I search 15 crystals that contain barium for an elastic constant C11 of 92 GPa, allowing 9 GPa. One candidate at a time, I compute the elastic constant C11 with PET-OMat-S in UPET 0.3.1.

From earlier calculations, the candidates have the following mean nearest-neighbour distances.

```
candidate	structure	mean nearest-neighbour distance (Å)
Ba2ScNbO6	P4/mmm	2.201
Cs2BaTiS4	P-3m1	2.977
Ba2Ca3As2O2	I4/mmm	2.721
BaAl3Cu	I4mm	2.758
BaNa2BrN	P4/mmm	2.696
BaSiBH	P3m1	1.800
BaMoS3	P6_3/mmc	2.642
BaGa2B2	I4/mmm	2.461
BaCu2Se2	I4/mmm	2.698
Ba3CaP2O	P4/mmm	2.736
Ba2FeTeO6	Fm-3m	2.181
BaNiCuAs2	I-4m2	2.619
Ba3Sr3V2N6	P-6	2.204
BaZrO3	cubic perovskite	2.293
BaPd2Sb2	P4/mmm	2.911
```

Earlier results for crystals that contain barium show that those with a larger mean nearest-neighbour distance mostly have a lower elastic constant C11. I use this to choose the next candidate. First I calculate Ba3CaP2O: 44 GPa. To bring the value up I need a smaller mean nearest-neighbour distance, so I calculate BaGa2B2 (2.461 Å) and find 139 GPa. The straight line through the last two results crosses the target at a mean nearest-neighbour distance of about 2.597 Å. I therefore calculate BaNiCuAs2 (2.619 Å), which gives 110 GPa. I draw a straight line through the last two results. It meets the target at a mean nearest-neighbour distance near 2.717 Å, so I take Ba2Ca3As2O2, with 2.721 Å, and get 96 GPa. This is the crystal I was looking for, found after four runs.